Using PBEsol in Quantum ESPRESSO, we look for the strain along [0001] under uniaxial stress that brings the volume per atom of Co (hcp) to 10.384 Å³, within 0.009 Å³. What we have to work with is a fixed set of settings, namely -1, 0, +1 and +2 %.

We start at +2 %, which gives 10.494 Å³. What we have so far is too high. Physics helps here: stretching a crystal usually gives it more volume. Following that, the next setting is 0 %, and it gives 10.378 Å³. That meets the target. At 0 % we have 10.378 Å³, and it took two runs to get there.